### Tuning the band gap of Li2O (antifluorite) by biaxial strain in the (111) plane

Target: a band gap of 5.092 eV for Li2O (antifluorite), within 0.010 eV. Parameter: biaxial strain in the (111) plane. Method: PBE+D3(BJ) in Quantum ESPRESSO. Calculations are available only at the following settings: -2, -1, 0, +1 and +2 %.

The first run, at +1 %, gives 5.064 eV. Too low. With a single point the direction is undetermined, so -1 % is tried next and gives 5.136 eV.

The linear estimate is +0.2 %. The next run is therefore at 0 %, and it gives 5.122 eV. Settings 0 % and +1 % are adjacent among those available, and the target of 5.092 eV lies between their results. Neither result is within the tolerance. The closest is that of +1 %, at 5.064 eV. Linear interpolation between the two results reaches 5.092 eV at about +0.5 %.